Among 8 crystals of space group Cmcm, we look for one with a mean nearest-neighbour distance of 3.0951 Å within 0.0500 Å, calculating candidates one at a time with r2SCAN in the unnamed plane-wave code. The known mean atomic mass of the candidates is as follows:

| candidate | mean atomic mass (u) |
|---|---|
| TlGeI3 | 131.54 |
| Cu2Se | 68.69 |
| BaTe2O6 | 54.28 |
| LaNi | 98.80 |
| MgTi2O5 | 25.00 |
| Na9Sn4 | 52.44 |
| Ca2InN | 52.25 |
| BiPO4 | 50.66 |

Previous results for crystals of space group Cmcm link a higher mean atomic mass mostly to a larger mean nearest-neighbour distance, and the choice is based on this. We start with Cu2Se, whose mean nearest-neighbour distance comes out as 2.3264 Å. Since the result is too low, we turn to a higher mean atomic mass and take LaNi (98.80 u). It gives 2.8301 Å. Too low. The next candidate has a higher mean atomic mass: TlGeI3, at 131.54 u, gives 3.1054 Å. This is the crystal sought, and the search ends.